**Co3Ni2Si10 (Immm): search over biaxial strain in the (001) plane for a target mean nearest-neighbour distance**

The question was at which biaxial strain in the (001) plane the mean nearest-neighbour distance of Co3Ni2Si10 (Immm) came to 2.267 Å, within 0.001 Å. This was answered by PBEsol calculations in Quantum ESPRESSO 7.5. Only the settings -2, -1, 0, +1 and +2 % were available for runs.

A first calculation at +2 % gave 2.293 Å. Since the value was too high and stretching a crystal usually moves its atoms apart, the setting was moved to +1 %. That run gave 2.289 Å. Still short of the target after a step in the right direction, so the setting was moved on to -1 %. Result: 2.275 Å. Fitting a straight line to the last two runs gave about -2.1 %. The closest setting on hand, -2 %, was run next and gave 2.267 Å. That met the target within the tolerance. The search was closed after four runs.